The aim here is to find the strain along [100] under uniaxial stress at which FeAs2 (Pnnm) attains a mean nearest-neighbour distance of 2.333 Å, to within 0.001 Å. The answer comes from calculations with PBEsol, run in VASP 6.6.1. Calculations are available only at the following settings: -3, -1.5, 0, +1.5 and +3 %.

At 0 %, the starting point, the calculation returns 2.328 Å. It is well established that stretching a crystal usually moves its atoms apart. As the current result was too low, the setting +3 % was the sensible next choice, and it returned 2.336 Å.

On a linear estimate from the last two runs, the target lies near +1.9 %. The nearest setting on offer is +1.5 %, with a result of 2.332 Å. The result falls within the tolerance, which concludes the search.